The task is to identify, from 11 crystals that contain oxygen, a crystal whose band gap equals 6.57 eV within 0.20 eV. I proceed candidate by candidate, calculating the band gap with G0W0@PBE in VASP. The crystal structures used here had previously been relaxed with PBEsol.

To guide the search, I use the mean atomic mass, which is known for all candidates and given below.

```
candidate         structure  mean atomic mass (u)
ScBiO3     cubic perovskite                 60.39
Y2SiGeO7                 Cm                 35.50
BaSrTi2O6              Imm2                 41.67
MgCO3                  R-3c                 16.86
Si3GeO8                Cmmm                 23.74
ZrHf2TiO8              P2/m                 52.01
Sr2PtSeO6              C2/m                 54.53
Sc2O3                   R3m                 27.58
Cs2O                   R-3m                 93.94
Li2HfMoO6                R3                 38.43
Li2YInO4              I-4m2                 35.20
```

For crystals that contain oxygen, previous results indicate that the band gap is mostly smaller when the mean atomic mass is higher. This tells me which candidate to take next.

For Sr2PtSeO6, the first candidate, I obtain 3.92 eV. Too low. The next choice is therefore Sc2O3, with a lower mean atomic mass of 27.58 u. Its result is 4.87 eV. As the value is too low, I went on to MgCO3, whose mean atomic mass of 16.86 u is lower. The calculation gives 8.39 eV. From the last two results, a linear estimate gives a mean atomic mass of about 22.40 u for the target. The candidate left with the closest mean atomic mass is Si3GeO8 (23.74 u), and it gives 6.63 eV. I stop here, since this crystal meets the target of 6.57 eV.